## Looking among crystals that contain silicon for a given mean nearest-neighbour distance

Question: which of the 10 crystals that contain silicon has a mean nearest-neighbour distance of 2.60 Å, within 0.03 Å? I calculate the mean nearest-neighbour distance with PBE in VASP 6.6.1, one candidate at a time. Known mean atomic mass of each candidate:

```
candidate         mean atomic mass (u)
SiGeSn2 (P2/c)                      85
ZrSi3N4 (R-3m)                      29
Nb2SiN3 (P-3m1)                     43
YRe2SiC (Cmcm)                     100
Si3Ge5Sn2 (Imm2)                    68
Co2PtSi6 (Immm)                     53
LuYSi2O7 (C2)                       39
Si4C (Imma)                         25
ZnNiSi2O6 (C2/c)                    28
Be2SiGeAs4 (I-4)                    52
```

My choice follows earlier results for crystals that contain silicon, in which a higher mean atomic mass mostly came with a larger mean nearest-neighbour distance.

1. For ZrSi3N4, the first candidate, the mean nearest-neighbour distance is 1.99 Å.
2. Too low. I switch to a higher mean atomic mass, choosing SiGeSn2 at 85 u: 2.60 Å.

This is the crystal sought. Search finished after two runs.